The task: among 12 crystals of two elements, find one with a density of 2.0 g/cm³, give or take 0.5 g/cm³. Each candidate is calculated separately with PBE, using VASP 6.6.1.

The candidates and their known mean atomic mass are as follows.

| candidate | mean atomic mass (u) |
|---|---|
| BiP6 (Fm-3m) | 56 |
| Ca7Y (P-4m2) | 46 |
| InP (Pm-3m) | 73 |
| SiB2 (Pn-3m) | 17 |
| FeCl (Pmma) | 46 |
| GaP2 (P4/mbm) | 44 |
| Hf3Re (Cu3Au type) | 180 |
| TaAl4 (I4mm) | 58 |
| MoAs2 (fluorite) | 82 |
| InTe4 (P4/mmm) | 125 |
| Ga2Sb (Cmcm) | 87 |
| Ta3Ag (P6_3/mmc) | 163 |

To choose the next candidate, we use a trend from earlier results for crystals of two elements: where the mean atomic mass is higher, the density is mostly higher too. The first candidate is Ga2Sb. Its density comes out as 5.8 g/cm³. Too high a result points to a lower mean atomic mass, and GaP2, at 44 u, is calculated next, yielding 3.9 g/cm³. That's above the target. Next is SiB2, whose mean atomic mass is lower at 17 u, and it gives 1.8 g/cm³. The result is close enough, so the search can stop here with this crystal.